The maximum atomic spin moment of VMoS4 (P-6m2) is to be brought to 0.24 μB, within 0.02 μB, by choosing the biaxial strain in the (0001) plane. Each run is an LDA calculation in GPAW. The geometries used here come from relaxations with rev-vdW-DF2. Only 0, +1, +2 and +3 % may be used as settings for the runs.

Run 1 at +1 %: 0.36 μB. The value is above the target. With a single run the direction is unknown, so we try +2 %, which gives 0.49 μB. Linearly, the target would lie at about +0.1 %. The closest setting available is 0 %. It gives 0.25 μB. That lies within the tolerance, and the search is complete after three runs.